In this part we want to find the biaxial strain in the (110) plane at which the exciton binding energy of BeO (P4_2/mnm) reaches 0.643 eV, within 0.005 eV. To answer this we ran calculations with HSE06+BSE in VASP. We did not relax the structures in this step. They had already been relaxed with r2SCAN. The calculations could be done at 0, +1.5, +3 and +4.5 % only.

At 0 %, the result is 0.725 eV.

The value from the first run, at the extreme setting, was too high. With only one direction left to go, we moved on to +1.5 %. This run gave 0.654 eV.

Since the last step helped but did not reach the target, we continued to +4.5 %, which gives 0.621 eV.

Drawing a straight line through the last two results puts the target near +2.5 %, so we ran the closest available setting, +3 %, and got 0.641 eV.

That does it. +3 % gives 0.641 eV, and we reached the target of 0.643 eV in four runs.